The task is to find, among 12 crystals of space group Pnma, a crystal with a mean nearest-neighbour distance of 1.9253 Å within 0.0300 Å. We calculate one candidate after another with MACE-MPA-0, using MACE 0.3.16.

Before the search, we collect the known mean atomic mass of every candidate in a table.

| candidate | mean atomic mass (u) |
|---|---|
| VGe2 | 65.4 |
| AgTe | 117.7 |
| SrInSn | 107.0 |
| TiNiGe | 59.7 |
| LaSi | 83.5 |
| LaInO3 | 60.3 |
| SrRuO3 | 47.3 |
| TiB | 29.3 |
| ScAlO3 | 24.0 |
| BiSI | 122.6 |
| CeNiSn | 105.8 |
| BaAl2Si2 | 49.5 |

Earlier results show a trend for crystals of space group Pnma. When their mean atomic mass is higher, their mean nearest-neighbour distance is mostly larger as well, so I let this guide the choice.

We start with LaSi, whose mean nearest-neighbour distance comes out at 2.8156 Å.

To bring the result down, we look for a crystal with a lower mean atomic mass. ScAlO3, at 24.0 u, gives 1.9409 Å.

The search stops here, after two runs, because this crystal meets the target closely enough.